Target: an energy above the bulk of 0.57 J/m², within 0.03 J/m². Candidates: 9 sheets that contain hydrogen. Each is calculated in turn with MACE-MPA-0+D3(BJ) in MACE. For each candidate, the layer spacing was calculated earlier. The table below collects these values.

| candidate | form | layer spacing (Å) |
|---|---|---|
| SrH4O3 | 2 layers | 5.87 |
| As3H5O10 | 2 layers | 5.46 |
| AlHO2 | 3 layers | 5.99 |
| MgZnH4O4 | 2 layers | 4.62 |
| CdH2O2 | 4 layers | 4.66 |
| ZnCdH4O4 | 2 layers | 4.59 |
| MgH2O2 | 5 layers | 4.68 |
| CaH2O2 | 2 layers | 4.77 |
| Li3AuH4O4 | 2 layers | 5.38 |

For sheets that contain hydrogen, earlier results link the layer spacing to the energy above the bulk. A larger layer spacing mostly means a higher energy above the bulk. Candidates are chosen accordingly. First, CdH2O2 is tried. Its energy above the bulk is 0.47 J/m². The value lies below the target. So the next candidate should have a larger layer spacing. CaH2O2 is chosen, at 4.77 Å. Its result is 0.41 J/m². The step to CaH2O2 went the wrong way. The layer spacing is therefore not the only factor. Since the value is too low, As3H5O10 follows. Its layer spacing of 5.46 Å is larger. The calculation gives 0.58 J/m². Its value meets the target of 0.57 J/m² within the tolerance. The search stops with this crystal.